To find the biaxial strain in the (100) plane that brings the density of AlIn2N3 (Cmc2_1) to 6.082 g/cm³ (tolerance 0.009 g/cm³), we ran a series of PBE calculations in ABINIT. Only the settings -2.4, -1.6, -0.8 and 0 % are accessible in the present set of runs.

At 0 %, the initial calculation yields 5.903 g/cm³. At this stage the result was too low. It is known that stretching a crystal usually lowers its density, so −0.8 % was chosen next, giving 5.962 g/cm³. At −2.4 %, the setting closest to the linear estimate of −2.43 %, the result is 6.076 g/cm³. Since this result is within the tolerance, no further runs were needed. In total, the search took three runs.

For completeness, the table below gives every run described above in chronological order.

| strain (%) | density (g/cm³) |
|---|---|
| 0 | 5.903 |
| −0.8 | 5.962 |
| −2.4 | 6.076 |